Out of 12 crystals of space group P-43m that contain germanium, which one has an elastic constant C12 of 55.91 GPa, to within 2.00 GPa? I calculated the candidates one by one with MACE-MPA-0 in MACE. Earlier calculations give the mean nearest-neighbour distance for every candidate, listed below.

| candidate | mean nearest-neighbour distance (Å) |
|---|---|
| Hf4GeSn3 | 2.688 |
| Ge5C3 | 2.090 |
| Ge7Sn | 2.507 |
| GeSn3Pb4 | 2.842 |
| Ge7C | 2.215 |
| W4GeC3 | 2.123 |
| SiGe7 | 2.438 |
| Ta4GeC3 | 2.161 |
| Si3Ge5 | 2.423 |
| Ge3Sn5 | 2.692 |
| Ge4SnPb3 | 2.708 |
| Ge5Sn3 | 2.561 |

Earlier results for crystals of space group P-43m that contain germanium suggest that a larger mean nearest-neighbour distance usually goes with a lower elastic constant C12, and we use that to guide the choice.

Starting with Ge7Sn, the calculated elastic constant C12 is 49.43 GPa.

The value is below the target. A crystal with a smaller mean nearest-neighbour distance is needed, so I took SiGe7 (mean nearest-neighbour distance of 2.438 Å), and it gives 55.09 GPa.

With this result the crystal counts as a match for 55.91 GPa, and no further candidates need to be checked.